Selecting from crystals of three elements on the basis of density

One at a time, 10 crystals of three elements are calculated with PBE in VASP 6.6.1 until one shows a density of 5.250 g/cm³, within 0.060 g/cm³.

Listed below is the mean atomic mass of every candidate, which is known in advance.

| candidate | mean atomic mass (u) |
|---|---|
| B4As3N (Pmm2) | 35 |
| ZrIn2S2 (P-3m1) | 77 |
| MnSnS4 (F-43m) | 50 |
| NaSr2Sn3 (R-3m) | 92 |
| Li4Al2Mo (P4/mmm) | 25 |
| ScGa2N3 (P3m1) | 38 |
| Ga4Sb3P (P-43m) | 84 |
| RbGa3Te2 (P4/mmm) | 92 |
| Mg3ZrN2 (I4/mmm) | 32 |
| Be3TeSe2 (I4mm) | 52 |

Since earlier results for crystals of three elements show a higher mean atomic mass mostly going with a higher density, the candidates are chosen accordingly.

Calculated first, MnSnS4 gives 4.339 g/cm³. Too low a result calls for a higher mean atomic mass, and ZrIn2S2, with 77 u, gives 5.240 g/cm³. The crystal thus meets the target within the tolerance, and the search ended.